Among 10 crystals of space group Pnma, one is wanted with an effective hole mass of 0.57 mₑ, give or take 0.04 mₑ. The effective hole mass comes from PBE+D3(BJ) calculations in VASP, run for one candidate at a time. From earlier calculations, the candidates have the following values of band gap.

```
candidate  band gap (eV)
AsPO4              4.616
HgO                1.105
SbSBr              1.623
Bi2S3              1.212
BiSBr              1.902
Sb2Se2S            0.888
AsSI               1.256
P2S3               0.702
Sb2SeS2            0.936
P2Se3              0.336
```

The choice here is guided by earlier results for crystals of space group Pnma, where a larger band gap has mostly come with a larger effective hole mass. First up is P2Se3, with a result of 0.28 mₑ. Too low. Moving to a larger band gap, the next choice is P2S3 (0.702 eV), which yields 0.59 mₑ. That is close enough to 0.57 mₑ, which makes this the crystal the search was after.